The goal is a mean nearest-neighbour distance of 2.3210 Å, within 0.0300 Å. The candidates are 11 crystals that contain silicon. We calculate them one after the other with r2SCAN+D3(BJ), using the unnamed plane-wave code.

The table below lists the known mean atomic mass of each candidate.

```json
[
  {"candidate": "SiSe2", "structure": "Pa-3", "mean atomic mass (u)": 62},
  {"candidate": "HfSiS4", "structure": "I4_1/amd", "mean atomic mass (u)": 56},
  {"candidate": "Sc2ZnSiO6", "structure": "I4/m", "mean atomic mass (u)": 28},
  {"candidate": "Zn2SiGeAs4", "structure": "I-4", "mean atomic mass (u)": 66},
  {"candidate": "Si3GeS8", "structure": "I-42m", "mean atomic mass (u)": 34},
  {"candidate": "ZrSi4C5", "structure": "R3m", "mean atomic mass (u)": 26},
  {"candidate": "ZnAl2SiO6", "structure": "I4/m", "mean atomic mass (u)": 24},
  {"candidate": "SiGeO4", "structure": "P6_3mc", "mean atomic mass (u)": 27},
  {"candidate": "SiS2", "structure": "Ibam", "mean atomic mass (u)": 31},
  {"candidate": "MgSiSe3", "structure": "R-3", "mean atomic mass (u)": 58},
  {"candidate": "VSi2", "structure": "P6_422", "mean atomic mass (u)": 36}
]
```

Which candidate comes next? For crystals that contain silicon, earlier results help. A higher mean atomic mass there mostly means a larger mean nearest-neighbour distance.

We start with VSi2. Its mean nearest-neighbour distance comes out as 2.4586 Å. The value is above the target. So the next crystal should have a lower mean atomic mass. SiGeO4 has 27 u, and it gives 1.6197 Å. A linear estimate from the last two results gives a mean atomic mass of about 35 u. Among the crystals left, Si3GeS8 is nearest, at 34 u. It gives 2.1524 Å. The search ends here without a match. From the results so far and the search rule, the wanted crystal should have a mean atomic mass between 34 u and 36 u. No untried candidate lies in that range. The closest result was for VSi2, with 2.4586 Å.